# Which share of Sn replaced by Sb sets the density of states near the Fermi level of Ca2Sn3Pb3 (P-4m2) to a given value

Calculations with PBE in VASP were used to find the share of Sn replaced by Sb at which the density of states near the Fermi level of Ca2Sn3Pb3 (P-4m2) is 0.494 states/eV per atom, within 0.005 states/eV per atom. The setting can only take the values 0, 33.3, 66.7 and 100 %.

A first run at 0 % yields 0.459 states/eV per atom. Result of the first run is too low, and it was taken at the outermost setting. The search therefore continues on the only side left, with 33.3 %, giving 0.491 states/eV per atom. That is close enough to 0.494 states/eV per atom to be within the tolerance, so no further runs are needed.